### Share of Bi replaced by Sb required for a given density of LiInBi8Te14 (P2/m)

The aim is to find the share of Bi replaced by Sb at which LiInBi8Te14 (P2/m) has a density of 7.7 g/cm³, within 0.1 g/cm³. The density is calculated with LDA in SIESTA. The settings at which a run can be performed are 0, 12.5, 50 and 87.5 %, and no intermediate values are available.

At 50 %, the first calculation yields 7.3 g/cm³. Since the value is too low and its dependence on the setting is not yet known, a second run is made at 87.5 %. It gives 6.8 g/cm³. A straight line through the last two runs reaches the target at about 20 %. The nearest available setting is 12.5 %, which gives 7.7 g/cm³. This meets the target of 7.7 g/cm³ within the tolerance, and the search is complete after three runs.